At what biaxial strain in the (001) plane does the volume per atom of Mo2N (I4_1/amd) reach 11.782 Å³, to within 0.020 Å³? Calculations with r2SCAN in VASP answer the question. Any answer has to come from a short list, since runs are available at -2, -1, 0, +1 and +2 % and nowhere in between.

At 0 %, the starting point, the result is 12.001 Å³. So far the value is too high. Since stretching a crystal usually gives it more volume, the next setting to try is -2 %, which gives 11.792 Å³. Close enough to the target of 11.782 Å³, that result ends the search.